Calculations with PBE+D3(BJ) in VASP 6.6.1 serve to locate the strain along [010] under uniaxial stress at which ZrPtS4 (P2/m) reaches a density of 5.843 g/cm³, within 0.007 g/cm³. The available settings were limited to -1.5, 0, +1.5 and +3 %.

At 0 %, the first run yields 5.829 g/cm³. With the value too low, the choice of the next setting follows from the fact that stretching a crystal usually lowers its density. It is -1.5 %, with a result of 5.864 g/cm³. Since the target of 5.843 g/cm³ falls between the results for -1.5 % and 0 %, and no setting lies between these two, no run can meet the tolerance. Setting 0 % gives the closest value, 5.829 g/cm³. Interpolating linearly, the target would be reached at about -0.6 %.